Which of 11 crystals of space group R3m has a Young's modulus of 99.20 GPa, within 3.00 GPa? The candidates are calculated one by one with PBE in VASP 6.6.1.

The following table lists the mean nearest-neighbour distance of the candidates, taken from earlier calculations.

```
candidate     mean nearest-neighbour distance (Å)
GaAlAs2                                    2.4843
Ga2In3Sb2As3                               2.6313
MgGeSeS                                    2.6801
TaMoN                                      2.1581
SnPbTeS                                    3.0210
Mg4CdS5                                    2.4718
Al2GaIn2Sb5                                2.7376
Mg2Cd2Te3Se                                2.7493
Zn2SeS                                     2.3894
GaCuPCl                                    2.3044
Al2CuAg                                    2.6606
```

For crystals of space group R3m, earlier results indicate that the Young's modulus is mostly lower where the mean nearest-neighbour distance is larger. The choice of the next candidate follows this.

Starting with Al2GaIn2Sb5, the calculation gives a Young's modulus of 56.86 GPa. The result lies below the target. Moving to a smaller mean nearest-neighbour distance, the next candidate is GaAlAs2, at 2.4843 Å, and it gives 99.64 GPa. This crystal is therefore the one sought, and the search ends.